# Biaxial strain in its plane and the band gap of GeS2 (single layer)

This section asks one question. What biaxial strain in its plane gives GeS2 (single layer) a band gap of 1.34 eV, within 0.01 eV? Runs with PBEsol in VASP settle it. The calculations can be done at -0.8, 0, +0.8 and +1.6 % only.

At 0 %, the first run yields 1.44 eV. The result exceeds the target. We need a second point to find the direction. At -0.8 % we get 1.49 eV. Drawing a straight line through the last two results gives about +1.60 %. The run at +1.6 %, the nearest setting, yields 1.34 eV. This matches the target within the tolerance, so the search ends after three runs.